The question is which biaxial strain in the (001) plane brings the mean nearest-neighbour distance of Ba3Al2Sn2 (Immm) to 3.102 Å, within 0.001 Å. Calculations with r2SCAN in VASP 6.6.1 answer it. Runs are possible only at 0, +0.8, +1.6 and +2.4 %.

First setting: +0.8 %. Result: 3.096 Å.

The value so far is too low. It is known that stretching a crystal usually moves its atoms apart. This points to +1.6 %. The run there gave 3.102 Å. This is within the tolerance. The search ends.